## Worked example: choosing from crystals that contain gallium by volume per atom

The task is to find, among 11 crystals that contain gallium, a crystal whose volume per atom is 14.5 Å³ within 0.4 Å³. Each candidate is calculated in turn with PBEsol, using VASP 6.6.1.

The known mean atomic masses of the candidates are these.

```
candidate      structure  mean atomic mass (u)
Sc3GaIn2As2N8         Pm                  43.5
Al2GaAs2N           P3m1                  47.9
Ga3BAs4              R3m                  65.0
MgGa2SiAs4          Ama2                  61.4
Ga8AgAu             C222                  86.3
YGaInP3             C2/m                  61.1
Al3Ga4P3N4            Cm                  36.3
GaInO3               R3c                  46.5
AlGaCu              Fmmm                  53.4
AlGa4BP6              Cm                  41.9
AlGa3Sb2As2           Cm                  78.7
```

Among crystals that contain gallium, a higher mean atomic mass has mostly gone with a larger volume per atom in earlier results, and this guides which candidate to try.

Take Al2GaAs2N first. Its calculated volume per atom is 18.8 Å³. Too high, so a lower mean atomic mass is wanted. We take Al3Ga4P3N4 (36.3 u), which yields 14.3 Å³. This is the crystal that meets the target of 14.5 Å³, and we stop after two runs.